This section searches 12 crystals of space group P31m that contain nitrogen for a band gap of 1.182 eV ± 0.090 eV. Calculations use HSE06 in VASP 6.6.1, one candidate at a time. Before the property calculations, each structure was relaxed with r2SCAN.

Each candidate is listed with its known mean atomic mass.

```
candidate      mean atomic mass (u)
In6P5N                           71
In5BN6                           56
Al6AsN5                          26
In6Sb5N                         109
Sc3Al3In5BN12                    40
In6As5N                          90
Ga6As5N                          67
Al3B3SbP2N3                      28
Ta2NbCr3N6                       58
Mg3Si2GeN6                       24
In6AsN5                          69
Al3B3Sb2PN3                      36
```

Earlier results for crystals of space group P31m that contain nitrogen show that those with a higher mean atomic mass mostly have a smaller band gap. This guides the choice of candidates.

Mg3Si2GeN6 is calculated first. Result: 2.281 eV. Above target. A candidate with a higher mean atomic mass is taken: In5BN6, mean atomic mass = 56 u, giving 1.125 eV. This crystal is the one that was looked for.